Which of 9 crystals of space group R-3m has a minimum optical phonon frequency of 53.15 cm⁻¹, within 4.00 cm⁻¹? To answer this, PW91 calculations are run in SIESTA on one candidate after another. Earlier calculations provide the volume per atom of each candidate, and the table below summarises them.

| candidate | volume per atom (Å³) |
|---|---|
| YGaN2 | 12.33 |
| LiBiTe2 | 29.96 |
| HfAlC2 | 11.43 |
| ScInN2 | 12.38 |
| AlCu | 13.67 |
| LiRhO2 | 9.77 |
| InCuO2 | 14.43 |
| In2AsP | 23.05 |
| Li5Zr2 | 19.77 |

Earlier results suggest a useful rule for crystals of space group R-3m: where the volume per atom is larger, the minimum optical phonon frequency is mostly lower. The search followed this rule in choosing candidates.

The search begins with HfAlC2, for which the calculation gives 174.16 cm⁻¹. As this is above the target, the next candidate is LiBiTe2, whose volume per atom of 29.96 Å³ is larger. Its calculation yields 55.01 cm⁻¹. This crystal is therefore the one that was sought, found after two runs.